The task is to find, among 14 crystals of four elements, a crystal with a band gap of 8.579 eV, to within 0.200 eV, calculating one candidate at a time with HSE06 in the unnamed plane-wave code.

Each candidate's volume per atom is already known from earlier calculations, and the table below lists them:

```json
[
  {"candidate": "Zr2TiSnO8", "structure": "Pmma", "volume per atom (Å³)": 11.99},
  {"candidate": "BaTi2PbO6", "structure": "Pmm2", "volume per atom (Å³)": 12.72},
  {"candidate": "In6Sb3As2P", "structure": "Cm", "volume per atom (Å³)": 31.18},
  {"candidate": "BaCaTi2O6", "structure": "Pmm2", "volume per atom (Å³)": 12.19},
  {"candidate": "In6SbAsP4", "structure": "C222", "volume per atom (Å³)": 27.56},
  {"candidate": "Y2ScAlO6", "structure": "C2/m", "volume per atom (Å³)": 11.23},
  {"candidate": "La2ScInO6", "structure": "C2/m", "volume per atom (Å³)": 13.65},
  {"candidate": "BaZrAl2O6", "structure": "R32", "volume per atom (Å³)": 10.77},
  {"candidate": "BaSrTi2O6", "structure": "R3m", "volume per atom (Å³)": 12.39},
  {"candidate": "SnPb4TeSe4", "structure": "R3m", "volume per atom (Å³)": 29.91},
  {"candidate": "TaNbAg2O6", "structure": "R3", "volume per atom (Å³)": 12.21},
  {"candidate": "Li6Si2SnF18", "structure": "P3", "volume per atom (Å³)": 10.56},
  {"candidate": "Ba2ZrSnO6", "structure": "Fm-3m", "volume per atom (Å³)": 14.34},
  {"candidate": "K2TaNbO6", "structure": "R3m", "volume per atom (Å³)": 12.81}
]
```

So, going by earlier results for crystals of four elements, a larger volume per atom mostly means a smaller band gap, and that is how the candidate is chosen.

We start with SnPb4TeSe4, and its band gap comes out as 0.627 eV. We're below the target, so we pick BaZrAl2O6, whose volume per atom of 10.77 Å³ is smaller. That gives 4.605 eV. Since that is too low, Li6Si2SnF18, with a smaller volume per atom of 10.56 Å³, is next. Result: 8.667 eV. So the search stops here, since this crystal is the one we were after, found after three runs.